## Crystals that contain lead screened for a given minimum direct gap

Calculations with r2SCAN in VASP were run one candidate at a time to find which of 15 crystals that contain lead had a minimum direct gap of 1.1 eV, within 0.2 eV. The calculations started from crystal structures that had been relaxed with PBEsol. The mean atomic mass of each candidate was already known and is listed below.

```json
[
  {"candidate": "SrSn2PbO6 (P4/mmm)", "mean atomic mass (u)": 62.82},
  {"candidate": "Cs2Pb2I3Cl3 (P-4m2)", "mean atomic mass (u)": 116.73},
  {"candidate": "BaZrSnPbO6 (Pmmm)", "mean atomic mass (u)": 65.05},
  {"candidate": "Pb2SeS (P4/mmm)", "mean atomic mass (u)": 131.36},
  {"candidate": "Cs2SnPbCl6 (P4/m)", "mean atomic mass (u)": 80.44},
  {"candidate": "ZnPbS2 (Cm)", "mean atomic mass (u)": 84.17},
  {"candidate": "SnPbB2O6 (R-3)", "mean atomic mass (u)": 44.35},
  {"candidate": "ZrTiGePbO6 (Pmm2)", "mean atomic mass (u)": 51.49},
  {"candidate": "SnPbO3 (cubic perovskite)", "mean atomic mass (u)": 74.78},
  {"candidate": "Ba2WPbO6 (I4/m)", "mean atomic mass (u)": 76.17},
  {"candidate": "PbCl2 (fluorite)", "mean atomic mass (u)": 92.70},
  {"candidate": "BaPbO3 (I4/mcm)", "mean atomic mass (u)": 78.51},
  {"candidate": "Ca2Pb (antifluorite)", "mean atomic mass (u)": 95.79},
  {"candidate": "BaTi2PbO6 (Amm2)", "mean atomic mass (u)": 53.63},
  {"candidate": "Cd2Pb3SeS4 (R3m)", "mean atomic mass (u)": 105.36}
]
```

The choice of the next candidate followed earlier results for crystals that contain lead, in which a higher mean atomic mass was mostly accompanied by a smaller minimum direct gap.

First, Cs2SnPbCl6 was calculated, giving a minimum direct gap of 1.7 eV. Since the value was too high, the next candidate had a higher mean atomic mass. This was Ca2Pb, with a mean atomic mass of 95.79 u, and it gave 1.0 eV. With this result close enough to 1.1 eV, the search among the crystals was complete.